Search over pressure for a chosen change in volume per atom of Sr2ZnPdSi6 (Cm)

At which pressure does the change in volume per atom of Sr2ZnPdSi6 (Cm) come to -13.4 %, within 0.5 %? Calculations with PBE in ABINIT answer this. No values are stored for settings other than 5, 10, 15 and 20 GPa.

First, at 5 GPa: -5.6 %. Starting from an end of the range produced a value that was too high, so all remaining candidates lie on one side. Next in line is 15 GPa, with a result of -13.3 %. This is within the tolerance, so the search ends here.